**Finding the biaxial strain in the (0001) plane that gives Si5Sn (P3m1) the wanted in-plane stress**

The goal is an in-plane stress of -2.521 GPa, within 0.500 GPa, for Si5Sn (P3m1). The setting to adjust is the biaxial strain in the (0001) plane, and each run uses r2SCAN in VASP. Runs can only be set up at the following settings: -2.4, -1.2, +1.2 and +2.4 %.

A first calculation at +2.4 % yields 4.236 GPa.

So far the result is too high, and it is known that more stretching needs more tensile stress. The search therefore continues with -1.2 % and obtains -2.464 GPa. The target of -2.521 GPa is now met within the tolerance, and the search is complete.